For Ta2O5 (C2/m), the volume per atom should reach 12.75 Å³, give or take 0.10 Å³. The setting varied is the pressure, and each run uses HSE06 in VASP 6.6.1. Runs are available only at the following settings: 0, 3, 6 and 12 GPa.

The search starts at 0 GPa, which gives 18.05 Å³.

Going to 3 GPa is the natural next step, because the value is too high and pressure lowers the volume per atom. The run at 3 GPa gives 13.17 Å³.

Going the same way a bit further, the run at 6 GPa gives 13.02 Å³.

The last two runs, joined by a straight line, give an estimate of about 11.4 GPa. The next run therefore goes to 12 GPa, the nearest available setting, giving 12.72 Å³.

This result is close enough to the target of 12.75 Å³, and the search stops after four runs.